Here the biaxial strain in the (001) plane is varied until the density of GaAlSb2 (P-4m2) comes to 4.788 g/cm³, allowing 0.009 g/cm³ either way. Each run is a PBEsol calculation in Quantum ESPRESSO. Only the following settings can be run: -1.2, 0, +1.2 and +2.4 %.

At 0 % the result is 4.904 g/cm³. The value so far is too high. Since stretching a crystal usually lowers its density, the next setting to try is +2.4 %, which gives 4.791 g/cm³. That is within tolerance of the target, so the search stops here.